We want to find the strain along [100] under uniaxial stress at which Ba2NbGaO6 (P4/mmm) has a volume per atom of 13.190 Å³, allowing 0.006 Å³ either way. Each run is a calculation with r2SCAN+D3(BJ)-ATM in the unnamed code. Runs are available at -2.4, -1.6, -0.8 and 0 % and at no other settings.

Our starting point is -0.8 %, which gives 13.149 Å³. Our current value is too low. Because stretching a crystal usually gives it more volume, the next run uses 0 %, and the result is 13.192 Å³.

This lies within the tolerance, so we are done. Interpolated between the runs, the setting for exactly 13.190 Å³ is about -0.037 %.